The question is which of 12 crystals that contain potassium has a mean nearest-neighbour distance of 2.587 Å, within 0.040 Å. The mean nearest-neighbour distance is calculated for one candidate at a time with PBEsol in Quantum ESPRESSO 7.5.

The following table lists the candidates with their previously known mean atomic mass.

| candidate | mean atomic mass (u) |
|---|---|
| KNaNb2O6 (P4/mmm) | 34.4 |
| K2AgF3 (P-3m1) | 40.5 |
| KCrS2 (R-3m) | 38.8 |
| RbK2AuO (P4/mmm) | 75.3 |
| K2IBr (P4/mmm) | 71.2 |
| K2GeF6 (P-3m1) | 29.4 |
| K3BrO (Pm-3m) | 42.6 |
| KVF3 (cubic perovskite) | 29.4 |
| K2SnO3 (Pnma) | 40.8 |
| K3Ta2NbB2O12 (Amm2) | 39.3 |
| KNa3Br4 (Pm-3m) | 53.5 |
| K2HF (P4/mmm) | 24.6 |

Earlier results for crystals that contain potassium show that those with a higher mean atomic mass mostly have a larger mean nearest-neighbour distance. This guides the choice of candidates.

The search starts with KNaNb2O6, for which the calculation gives 2.146 Å.

The result lies below the target. Moving to a higher mean atomic mass, the next candidate is KNa3Br4 (53.5 u), which gives 3.061 Å.

On a linear estimate from the last two results, the target corresponds to a mean atomic mass of about 43.6 u. The nearest remaining candidate is K3BrO, with 42.6 u. It gives 2.787 Å.

From the last two results, a straight line gives a mean atomic mass of about 34.6 u as the estimate for the target. The candidate closest to it among those remaining is KCrS2 (38.8 u), for which the calculation gives 2.579 Å.

The result matches the target of 2.587 Å within the tolerance, so this crystal is the one sought, found after four runs.